A target band gap among crystals that contain aluminium

Among 10 crystals that contain aluminium I want to find one with a band gap of 0.923 eV, within 0.060 eV. The band gap is computed with PBEsol in Quantum ESPRESSO 7.5 for one candidate after another. Earlier calculations give me the formation energy for each candidate, as follows.

```
candidate         structure  formation energy (eV/atom)
YAl8Co4              I4/mmm                     -0.5147
AlCoIr2                P3m1                     -0.1451
Al5Ga2InSb2As6           Pm                     -0.2849
ScAl2GaIn2N6             Cm                     -0.8469
ScAl4GaIn2O12            P1                     -2.6061
Nb3Al2WC2              P3m1                     -0.4661
TaAlCuAg              F-43m                      0.1909
AlSb            zinc blende                     -0.1249
TaAl3                P4/mmm                     -0.1076
Sc2AlGaInN5            C2/m                     -1.0649
```

For crystals that contain aluminium, I know from earlier results that the band gap mostly falls as the formation energy rises. Where I need a smaller band gap, I pick a candidate whose formation energy is higher.

The first candidate is TaAlCuAg. It gives 0.000 eV. Too low, then. I move to YAl8Co4, whose formation energy is lower at -0.5147 eV/atom, and get 0.000 eV. The value falls short, so I look for a lower formation energy and pick Sc2AlGaInN5, at -1.0649 eV/atom. Its result is 0.923 eV. This is close enough to the target of 0.923 eV, so I stop here with this crystal after three runs.